Which of 14 films with (11-20) faces that contain sulfur has an electron affinity of 3.72 eV, within 0.06 eV? The electron affinity is calculated for one candidate at a time, with PBEsol in VASP.

The table lists the candidates with their band gap. The values come from earlier calculations.

```
candidate         crystal structure    film  band gap (eV)
AgBiS2(11-20)                  R-3m   4.0 Å           1.29
GeSn2Te2S(11-20)               P3m1   4.2 Å           0.99
MgHg2SeS2(11-20)               P3m1   8.4 Å           1.23
NaS(11-20)                 P6_3/mmc  11.1 Å           1.21
Ge2TeS(11-20)                   R3m  10.0 Å           0.54
Cd3Se2S(11-20)                P-3m1   7.9 Å           0.58
Zn2CdSe2S(11-20)               P3m1   4.0 Å           2.29
MgCd2S3(11-20)                 P3m1   4.1 Å           2.53
NaBiS2(11-20)                  R-3m   8.1 Å           1.80
Sn2SeS(11-20)                  R-3m   8.3 Å           0.73
CdHgTeS(11-20)                  R3m   8.7 Å           0.92
Pb2SeS(11-20)                  P3m1   7.6 Å           1.55
Zn5SeS4(11-20)                  R3m   3.8 Å           2.89
ZnHgS2(11-20)                  P3m1   3.9 Å           2.22
```

Earlier results for films with (11-20) faces that contain sulfur show that those with a larger band gap mostly have a smaller electron affinity. This trend guided the choice of candidates.

The search begins with GeSn2Te2S(11-20), which gives 3.80 eV.

This lies above the target. A larger band gap is needed. MgHg2SeS2(11-20) has 1.23 eV and gives 4.52 eV.

The value for MgHg2SeS2(11-20) moved away from the target, against expectation. The band gap is therefore not the whole story. The search goes on. To bring the value down, we move to ZnHgS2(11-20), whose band gap of 2.22 eV is larger. Its result is 3.86 eV.

A straight line through the last two results puts the target at a band gap of about 2.43 eV. Of the remaining candidates, MgCd2S3(11-20) comes nearest, with 2.53 eV. It gives 3.70 eV.

This crystal is therefore the one sought.